At which strain along [1-100] under uniaxial stress does the mean nearest-neighbour distance of AlGa2BAs4 (P3m1) reach 2.2979 Å within 0.0020 Å? Determined by calculations with PBEsol in the unnamed code. Only the settings -4.5, -3, -1.5 and 0 % are available for runs.

First run at 0 % gives 2.3075 Å. The result is too high, and stretching a crystal usually moves its atoms apart. The search therefore continues with -1.5 %, giving 2.2965 Å. That matches 2.2979 Å within tolerance, and the search stops here, after two runs. Interpolating between runs gives about -1.31 % for exactly 2.2979 Å.